The question is which of 13 crystals that contain cobalt has a density of states near the Fermi level within 0.03 states/eV per atom of 0.57 states/eV per atom. rVV10 calculations in VASP are done for one candidate at a time. All structures used here had previously been relaxed with PBE.

Known values of mean atomic mass for each candidate are given in the table.

| candidate | mean atomic mass (u) |
|---|---|
| CoNiSn2 (Pmm2) | 89 |
| Co3Ni2Pd2 (R3m) | 72 |
| Mn3Co3Pt2 (P4mm) | 91 |
| Co3W3Si2Ge (P-62m) | 95 |
| CoSi2 (fluorite) | 38 |
| Ti3Co3Si2Ge (P-62m) | 50 |
| CoPt (P4/mmm) | 127 |
| Sr2Co2O5 (P4/mmm) | 41 |
| FeCoNiPt (Pmmm) | 92 |
| Hf3Co3Si2Ge (P-62m) | 93 |
| Fe4Co3Ni (I4/mmm) | 57 |
| Sr2CoWS6 (Fm-3m) | 61 |
| CoNi2Si6 (P-3m1) | 38 |

For crystals that contain cobalt, earlier results indicate that the density of states near the Fermi level is mostly higher when the mean atomic mass is higher. This rule guided the next choice. Starting with FeCoNiPt, the calculated density of states near the Fermi level is 0.66 states/eV per atom. The result is too high, so a crystal with a lower mean atomic mass is chosen next: CoNiSn2, with 89 u. It gives 0.58 states/eV per atom. The search ends here, as this crystal fits the target. In total, two runs were made.